**Pressure as a control on the volume per atom of ZrHf4N5 (R-3m)**

The task: find the pressure at which ZrHf4N5 (R-3m) has a volume per atom of 11.42 Å³, within 0.02 Å³. We calculate with rev-vdW-DF2 in CP2K 2026.2. We restrict the search to 0, 3, 6 and 9 GPa, since these are the only settings at which a run is possible.

We start with 9 GPa and obtain 11.19 Å³. So far the result is too low. We know that pressure lowers the volume per atom. This points us to 6 GPa, and the run there gives 11.30 Å³. We fit a straight line to the last two runs and read off about 2.7 GPa. The run at 3 GPa, nearest to that, gives 11.42 Å³. We are now within the tolerance, so no further run is needed. The search takes three runs in total.